We are looking for a minimum direct gap of 2.31 eV, within 0.07 eV, among 11 crystals of three elements. The minimum direct gap is calculated for one crystal at a time, with PBE in VASP. Here is the formation energy of each candidate, taken from earlier calculations.

```
candidate  structure  formation energy (eV/atom)
Ca2PbCl6       P-3m1                     -1.9746
Mg2PI           P3m1                     -0.8163
HfWO5             Cc                     -2.6697
Ca3PF3         Pm-3m                     -2.6674
AgAsSe2         P3m1                     -0.0637
La2PdO4         Cmce                     -2.5217
Y4AlN5          R-3m                     -1.4991
Li3SnC2         Imm2                      0.4270
LiAuO           Fddd                     -0.9413
Al3AsP2         Imm2                     -0.5791
ScInO3      P6_3/mmc                     -2.4998
```

For crystals of three elements, earlier results show the formation energy and the minimum direct gap mostly moving in opposite directions, so a higher formation energy suggests a smaller minimum direct gap. That guides our choice.

1. Starting with ScInO3, we get 2.20 eV.
2. Being below the target, the result points to a lower formation energy. For Ca3PF3 (formation energy -2.6674 eV/atom), the calculation gave 2.34 eV.

So this crystal is the one we were looking for.